Using CHGNet 0.3.0 in the chgnet package, we will calculate the Young's modulus of 12 crystals of space group Amm2 one by one until we find one at 131.54 GPa, allowing a deviation of 3.00 GPa. Since the volume per atom of each candidate was calculated earlier, we can list it right away:

| candidate | volume per atom (Å³) |
|---|---|
| RuWO5 | 13.5 |
| LiTiWO5 | 12.1 |
| NaLiMg2V2O8 | 11.9 |
| Mg2CrSO8 | 12.0 |
| LaLu2FeO6 | 13.3 |
| LaLu2AlO6 | 12.9 |
| Mn2SeSO8 | 13.3 |
| Ba2NbFeO6 | 14.1 |
| Mg2CrSeO8 | 12.7 |
| VIn2PO8 | 13.4 |
| NaHf2FeO6 | 14.0 |
| TaWO5 | 14.2 |

For crystals of space group Amm2, earlier results show a common pattern: when the volume per atom is larger, the Young's modulus is mostly higher as well. Let's use that to pick candidates.

The first candidate is Ba2NbFeO6, and its Young's modulus comes out as 143.48 GPa. That is too high, so next is a crystal with a smaller volume per atom: NaHf2FeO6, at 14.0 Å³. It gives 133.04 GPa. Here we have found the crystal we wanted, after two runs.